Let us ask at what share of O replaced by F the lattice parameter a of RuO2 (rutile) equals 4.669 Å, allowing a tolerance of 0.008 Å. The answer comes from calculations with CHGNet 0.3.0, made in the chgnet package. We are restricted to the settings 0, 6.25, 12.5 and 25 %, since these are the only ones for which calculations can be run.

We begin at 0 % and obtain 4.518 Å. Because the opening run used a setting at the end of the range and fell short, every remaining candidate lies on a single side of it. We take 12.5 % next and obtain 4.602 Å. A straight line through the last two runs reaches the target at about 22.5 %. The nearest setting available is 25 %, which gives 4.673 Å. This is close enough to the target, and no further run is needed.

The table below lists every run described above, in the order in which it was made.

| share replaced (%) | a (Å) |
|---|---|
| 0 | 4.518 |
| 12.5 | 4.602 |
| 25 | 4.673 |